The task: find the pressure at which Mo2Te3Se (P3m1) has a band gap of 1.356 eV, give or take 0.010 eV. Calculations with PBE0@PBE, run in GPAW, will answer it. Before these calculations, the crystal structures had been relaxed with rev-vdW-DF2. Before you choose, check which settings are available. The calculations exist only for 0, 1, 2 and 4 GPa.

To begin, a run at 0 GPa yields 1.634 eV.
With the first run at the end of the range and its value too high, the settings on one side are all that is left. The run with 2 GPa gives 1.467 eV.
Using a straight line through the two latest results, the estimate is about 3.3 GPa. The closest setting we can use is 4 GPa, and it yields 1.351 eV.
Here the result matches the target of 1.356 eV within the tolerance, and the search ends.